Crystals of 5 elements: selection by effective electron mass

This section searches 14 crystals of 5 elements for one with an effective electron mass of 0.18 mₑ to within 0.02 mₑ, calculating the effective electron mass of each candidate in turn with r2SCAN in the unnamed code. The calculations used structures previously relaxed with PBEsol. Table: minimum direct gap of the candidates, from earlier calculations.

| candidate | minimum direct gap (eV) |
|---|---|
| Ba3SrZr2Pb2O12 (I4mm) | 1.0 |
| Sc2AlGaSiO8 (Cm) | 4.4 |
| Al5In2Sb4AsP2 (Cm) | 1.0 |
| BaSrZrSnO6 (P4_2/m) | 4.8 |
| MgCdGeSnO6 (R3) | 2.3 |
| LaYSiGeO7 (P1) | 5.0 |
| AlGaIn2As3P (Cm) | 1.0 |
| YSc2GaSiO8 (Cm) | 4.1 |
| Lu4AlGaIn4N10 (Pm) | 1.9 |
| Li4Hg2SiGeO8 (Pm) | 2.4 |
| Sc2GaInSiO8 (Cm) | 3.8 |
| Mg4Si2GeSnN8 (P1) | 3.4 |
| Li4Mg2SiGeO8 (Pm) | 5.0 |
| Li4Zn2SiGeO8 (Pm) | 4.2 |

Trend for crystals of 5 elements from earlier results: larger minimum direct gap, mostly larger effective electron mass. The search follows this trend. Starting with Li4Mg2SiGeO8 gives 0.48 mₑ. This is too high, so a crystal with a smaller minimum direct gap is next: Mg4Si2GeSnN8, with a minimum direct gap of 3.4 eV. It gives 0.31 mₑ. Linear estimate from the last two points: target at a minimum direct gap of about 2.2 eV. Closest remaining candidate: MgCdGeSnO6, at 2.3 eV. Result: 0.26 mₑ. Since the result exceeds the target, the search turns to Lu4AlGaIn4N10, whose minimum direct gap is smaller, at 1.9 eV. Its result is 0.19 mₑ. This crystal satisfies the tolerance for the target value 0.18 mₑ, which ends the search after four runs.